We want to know at which share of Zn replaced by Mg the formation energy of Zn3SiO5 (P4/nmm) comes to -2.66 eV/atom, allowing 0.03 eV/atom either way. PBE calculations in VASP will tell us. Keep in mind that runs exist for 0, 33.3, 66.7, 83.3 and 100 % only.

We start at 0 % and get -1.80 eV/atom. Our first run sat at the end of the range of settings, and its value came out too high. Only settings on one side remain, so we try 33.3 % next, which gives -2.11 eV/atom. Drawing a straight line through the last two results, we expect the target at about 92 %. We run at the closest available setting, 100 %, and get -2.76 eV/atom. From a straight line through the last two points, the target should lie near 90 %. The closest setting we can use is 83.3 %, and there the result is -2.60 eV/atom. The search ends without a match. The target of -2.66 eV/atom lies between the results for 83.3 % and 100 %, which are neighbours among the available settings, and both miss the tolerance. Of the two, 83.3 % comes closest with -2.60 eV/atom. Drawing a straight line between them puts the target at about 90 %.

Here are all of these runs together, in the order we carried them out.

\begin{tabular}{lr}
\hline
share replaced (\%) & formation energy (eV/atom) \\
\hline
0 & -1.80 \\
33.3 & -2.11 \\
100 & -2.76 \\
83.3 & -2.60 \\
\hline
\end{tabular}